**Pressure required for a given mean nearest-neighbour distance of NbN (WC type)**

Calculations with PBE in CP2K were used to establish at which pressure the mean nearest-neighbour distance of NbN (WC type) comes to 2.2107 Å, with a tolerance of 0.0010 Å. Of all conceivable settings, runs are possible only at 0, 3, 6, 9 and 12 GPa.

Starting at 0 GPa gave 2.2361 Å. It is known that pressure usually brings the atoms closer together. Because the current value is too high, 6 GPa was chosen next, and it yielded 2.2228 Å.

From a straight line through the last two points, the target is expected at approximately 11.5 GPa, so the nearest available setting, 12 GPa, was used next, giving 2.2104 Å. This lies within the tolerance, and the search was completed.